To find the biaxial strain in the (001) plane that brings the strain normal to the plane of In2AsP (P-4m2) to 1.23 % (within 0.30 %), I ran a series of PBEsol calculations with SIESTA. You can't pick an arbitrary value here. Runs are possible only at -2.4, -1.2, +1.2 and +2.4 %.

Starting at +1.2 %, the run gives -1.36 %.

The value so far is too low. Since a crystal that is stretched in a plane usually gets thinner across it, the next setting to try is -2.4 %, and that gives 2.63 %.

The linear estimate through the last two runs is about -1.1 %. Running the nearest setting, -1.2 %, gives 1.33 %.

The result is within the tolerance around the target, which ends the search after three runs.